This section seeks the share of Rb replaced by Cs at which RbBr (rock salt) attains a Poisson's ratio of 0.302, to within 0.001, using PBEsol as implemented in VASP. Calculations are available only at 0, 25, 50, 75 and 100 %, so the answer can be given only in terms of these settings.

The first setting tried is 0 %, which gives 0.287. With the first run at one end of the range producing a value that was too low, only settings lying on one side were left to examine. Of these, 25 % came next, and the result was 0.292.

A straight line through the last two runs reaches the target at about 75 %. The nearest available setting is 75 %, which gives 0.300. Since the step moved towards the target but did not reach it, the next run goes further in the same direction, to 100 %, and returns 0.303. With this value inside the tolerance, the search is complete, having taken four runs in total.